Finding the pressure that gives H2C9S2I2N2 (P-1) the wanted band gap

The question here is at which pressure the band gap of H2C9S2I2N2 (P-1) reaches 1.12 eV, within 0.02 eV. I answer it with calculations using LDA in VASP. Structural relaxation was done beforehand with r2SCAN+rVV10. The calculations can be set up at 0, 2, 4 and 6 GPa, and at no other settings.

The first run, at 0 GPa, gives 1.34 eV. The starting point was the extreme setting, and the value it produced was too high. Because no setting lies further out, the remaining candidates are all on one side. Running 4 GPa gives 1.11 eV. With this result inside the tolerance, the search is complete after two runs. Interpolated between the runs, 1.12 eV exactly corresponds to roughly 3.83 GPa.